Target lattice parameter a among crystals of space group P-4m2 that contain selenium

A crystal with a lattice parameter a of 4.155 Å, within 0.010 Å, is sought among 12 crystals of space group P-4m2 that contain selenium. One candidate at a time is calculated with Stillinger-Weber in LAMMPS.

For all candidates, the mean atomic mass is known in advance, as listed below.

```
candidate	mean atomic mass (u)
Zn4Te3Se	90.41
ZnCdSeS	72.21
Zn2TeSe	84.33
ZnCdTeSe	96.09
Zn4TeSeS2	66.53
Zn6Te5Se	92.44
ZnCdSe2	83.93
Cd2TeSe	107.85
Hg4TeSeS2	134.13
Zn4Se3S	66.31
Zn6Te3SeS2	76.51
Cd4TeSeS2	90.04
```

Earlier results for crystals of space group P-4m2 that contain selenium show that those with a higher mean atomic mass mostly have a larger lattice parameter a. This guides the choice among the candidates. Candidate 1 is Cd2TeSe. Its lattice parameter a is 4.418 Å. Too high a result calls for a lower mean atomic mass. The candidate Zn4TeSeS2, at 66.53 u, gives 4.016 Å. Drawing a straight line through the last two results gives a mean atomic mass near 80.82 u. ZnCdSe2, with a mean atomic mass of 83.93 u, is the nearest candidate left and yields 4.148 Å. This value is within the tolerance. The search ends with this crystal, after three runs.